For SiGe (Imm2), we want to find the biaxial strain in the (001) plane at which the density comes to 3.84 g/cm³, within 0.01 g/cm³. We answer this with calculations using SevenNet-0 in SevenNet. Before we look for an answer, keep in mind that calculations can only be run at a fixed set of settings, namely -2, -1, 0, +1 and +2 %.

To start, we run the calculation at 0 %. It gives 3.79 g/cm³.

At this point the result is too low. Here a basic fact helps us: stretching a crystal usually lowers its density. Following it, we choose -1 % for the next run and obtain 3.84 g/cm³.

Because this is within the tolerance, the search is finished after two runs.